Search among crystals of space group Pmn2_1 that contain sulfur for a crystal with a given band gap

Which of 10 crystals of space group Pmn2_1 that contain sulfur has a band gap of 0.56 eV within 0.08 eV? The band gap is calculated with r2SCAN in GPAW, one candidate at a time.

Previously calculated volumes per atom of the candidates are given in the table below.

| candidate | volume per atom (Å³) |
|---|---|
| Ga2SeS | 24.6 |
| Cu3AsS4 | 18.2 |
| GaCd2AgS4 | 23.5 |
| AlCuS2 | 18.6 |
| ZnCu2PbS4 | 20.7 |
| Li2CdGeS4 | 21.4 |
| CdAg2GeS4 | 23.0 |
| CdCu2GeS4 | 19.9 |
| Cu2ZnSnS4 | 19.9 |
| Zn2SeS | 20.9 |

For crystals of space group Pmn2_1 that contain sulfur, earlier results indicate that the band gap is mostly larger where the volume per atom is larger. This guides the choice.

1. For the first candidate, Li2CdGeS4, the band gap is 2.80 eV.
2. Too high. The next candidate has a smaller volume per atom: Cu3AsS4, at 18.2 Å³, gives 0.18 eV.
3. From the last two results, a straight line suggests a volume per atom of about 18.7 Å³. AlCuS2, with 18.6 Å³, is nearest among the rest and gives 0.60 eV.

AlCuS2 meets the target with 0.60 eV, after three runs.